**Matching the mean nearest-neighbour distance of CaAl2Si2 (P-3m1) to a target by changing the biaxial strain in the (0001) plane**

Calculations with r2SCAN in VASP are used to find at which biaxial strain in the (0001) plane the mean nearest-neighbour distance of CaAl2Si2 (P-3m1) comes to 2.656 Å, within 0.004 Å. Calculations can be done at 0, +1, +2 and +3 % only.

The first run, at 0 %, gives 2.612 Å.

The current result is too low. It is known that stretching a crystal usually moves its atoms apart. This points to +1 %, which gives 2.629 Å.

Drawing a straight line through the last two results gives about +2.6 %. At +3 %, the nearest setting, the result is 2.663 Å.

The results at +1 % and +3 % bracket the target. We run at +2 % and get 2.645 Å.

The search ends without a match. The target of 2.656 Å sits between the results for +2 % and +3 %. These settings are adjacent, and neither result is close enough. The best is +3 %, giving 2.663 Å. Interpolating linearly gives an estimate of about +2.6 %.